For Si (P6_3/mmc), the lattice parameter a depends on the pressure. The search seeks a lattice parameter a of 3.76 Å, within 0.01 Å. The calculations use VASP with PBE. Runs can be made at 0, 2, 4 and 8 GPa only.

The search starts at 0 GPa. This gives 3.85 Å. The result so far was too high. Since pressure usually shortens the lattice parameters, the next run used 4 GPa. It gave 3.80 Å. By a linear estimate, the target lies at about 7.2 GPa. The run is made at 8 GPa, the nearest possible setting. It yields 3.75 Å. The result lies within the tolerance. No further runs were needed.